# Finding the share of Ge replaced by Si that gives Ge2N2O (Imm2) a chosen lattice parameter a

At which share of Ge replaced by Si does the lattice parameter a of Ge2N2O (Imm2) reach 3.10 Å, within 0.01 Å? Calculations with PBE in the unnamed plane-wave code answer this. The choice is limited to 0, 25, 50, 75 and 100 %, since runs are possible only there.

The first run, at 100 %, gives 2.92 Å. Too low at the end of the range: the first run leaves only one side to search. Running 50 % next gives 3.01 Å. The last step went the right way but not far enough, so the next run is at 25 %. It gives 3.05 Å. Right direction, not far enough: the next run, at 0 %, gives 3.10 Å. That lies close enough to the target of 3.10 Å, and the search stops here.

Below, each run appears in the order in which it was made.

| share replaced (%) | a (Å) |
|---|---|
| 100 | 2.92 |
| 50 | 3.01 |
| 25 | 3.05 |
| 0 | 3.10 |